The question here is at which biaxial strain in the (001) plane the density of Ba4Zr3SnO12 (P4/mmm) reaches 6.44 g/cm³, within 0.02 g/cm³, and we answer it with rigid-ion Morse calculations in LAMMPS 22 Jul 2025. Now, runs can be done at -2, -1, 0, +1 and +2 %, but not at any other setting.

We start at +2 %, which gives 6.25 g/cm³. What we have so far is too low. Physics helps here: stretching a crystal usually lowers its density. Following that, the next setting is +1 %, and it gives 6.35 g/cm³. A straight line through the last two runs reaches the target at about +0.1 %. The nearest setting we can use is 0 %, and it gives 6.44 g/cm³. That is close enough, and with three runs made the search is finished.